For a set of 10 films that contain zirconium, a candidate with a net spin moment per atom of 0.400 μB, within 0.030 μB, was sought. The calculations were performed with the unnamed plane-wave code and r2SCAN, one candidate at a time.

Below, the density of states near the Fermi level known from earlier calculations is tabulated for each of the candidates.

```
candidate	crystal structure	film	DOS within 0.2 eV of the Fermi level (states/eV per atom)
GdZrPt6(111)	–	9 Å, Zr at the surface	0.83
Zr2VN3(10-10)	–	8 Å, V at the surface	0.32
Zr2Ti3V10C10(11-20)	–	7 Å, Zr at the surface	0.43
Zr2TiVSi4(100)	–	8 Å, V at the surface	0.49
Zr3MnCo2B3C3(100)	–	10 Å, Mn at the surface	0.42
Zr2MoN3(10-10)	–	8 Å, Mo at the surface	0.34
ZrTiCu(001)	–	11 Å, Ti at the surface	0.90
Zr3VW2C6(11-20)	–	9 Å, V at the surface	0.26
ZrFe6Ge4(0001)	R-3m	13.1 Å	0.44
Zr3FeCo2B3C3(100)	–	10 Å, Fe at the surface	0.40
```

The choice of the next candidate was based on earlier results for films that contain zirconium, according to which a higher density of states near the Fermi level is mostly accompanied by a larger net spin moment per atom. The calculation for ZrFe6Ge4(0001), chosen as the first candidate, yielded 1.515 μB. The value being above the target, the next candidate was Zr3VW2C6(11-20), which has a lower density of states near the Fermi level (0.26 states/eV per atom). It gave 0.087 μB. A straight line through the last two results put the target at a density of states near the Fermi level of about 0.30 states/eV per atom. Of the candidates left, Zr2VN3(10-10) came nearest, at 0.32 states/eV per atom, and gave 0.401 μB. Agreement within the tolerance was thereby obtained, and the search among the crystals was ended after three runs.